**Finding the pressure that gives InCo4Bi (P-6m2) a target maximum atomic spin moment**

We determine, through calculations with vdW-DF-cx in VASP 6.6.1, the pressure at which the maximum atomic spin moment of InCo4Bi (P-6m2) equals 0.909 μB within 0.020 μB. All structures had previously been relaxed with PBEsol, a different method from the one used for the properties. Only the settings 0, 3, 6 and 12 GPa were available for the calculations, and any answer must be drawn from them.

At 12 GPa, the initial run gives 0.850 μB. With the first run at a limit of the range and its value too low, the search could move in one direction only. It turned next to 3 GPa, and the result was 1.077 μB.

Because the target lies between the results for 3 GPa and 12 GPa, we place the next run at 6 GPa, which gives 0.955 μB. No setting reached the target. The neighbouring settings 6 GPa and 12 GPa bracket 0.909 μB, but neither result falls within the tolerance. The closer of the two is 6 GPa, at 0.955 μB, and a straight line between the two results reaches the target at about 8.6 GPa.